At which biaxial strain in the (0001) plane does the volume per atom of In4TeSeS2 (P3m1) reach 29.73 Å³, within 0.03 Å³? Calculations with PBE+D3(BJ) in Quantum ESPRESSO 7.5 are used to answer this question. Calculations are available only at the following settings: 0, +0.5, +1 and +1.5 %.

At 0 %, the starting point, the calculation returns 29.38 Å³. It is well established that stretching a crystal usually gives it more volume. As the current result was too low, the setting +1 % was the sensible next choice, and it returned 29.74 Å³. This meets the target within the tolerance, and two runs were needed in all.